Among 11 films that contain chlorine, a crystal with an electron affinity of 1.60 eV is sought, within a tolerance of 0.10 eV. Each candidate is calculated in turn, with PBEsol in GPAW. The mean nearest-neighbour distance of each candidate is known from earlier calculations and is listed below.

\begin{tabular}{lrrr}
\hline
candidate & crystal structure & film & mean nearest-neighbour distance (Å) \\
\hline
KCl(110) & CsCl type & 7.9 Å & 3.2040 \\
Rb2PdCl6(111) & Fm-3m & 5.7 Å & 2.5463 \\
Rb2TiCl6(111) & Fm-3m & 22.8 Å & 2.5860 \\
Si4Cl(111) & – & 13 Å, H-capped, Cl at the surface & 2.2388 \\
Ga2AsCl(100) & Pmn2\_1 & 8.0 Å & 2.4061 \\
K4NaCl5(001) & I4/m & 9.2 Å & 2.9558 \\
ZnCl2(100) & Pna2\_1 & 12.8 Å & 2.2105 \\
ZnCdNCl(11-20) & R3m & 6.9 Å & 2.0652 \\
CsRbCl2(10-10) & P-3m1 & 8.0 Å & 3.1981 \\
KFeCl3(001) & Pnma & 7.1 Å & 2.5139 \\
CsICl2(10-10) & R-3m & 3.6 Å & 2.7322 \\
\hline
\end{tabular}

Earlier results for films that contain chlorine show that those with a larger mean nearest-neighbour distance mostly have a smaller electron affinity. This trend guides the choice of candidates here. The search began with Ga2AsCl(100). Its electron affinity came out as 4.08 eV. As the value is too high, the search moved to a larger mean nearest-neighbour distance, choosing K4NaCl5(001) (2.9558 Å). The calculation gave 1.28 eV. The value lies below the target. The next calculation was for CsICl2(10-10), which has a smaller mean nearest-neighbour distance (2.7322 Å), and the result was 3.73 eV. The search ends here without a match. On the results so far and the rule that guided the search, the wanted crystal should have a mean nearest-neighbour distance between 2.7322 Å and 2.9558 Å, yet none of the untried candidates falls in that range. The closest result was that of K4NaCl5(001), at 1.28 eV.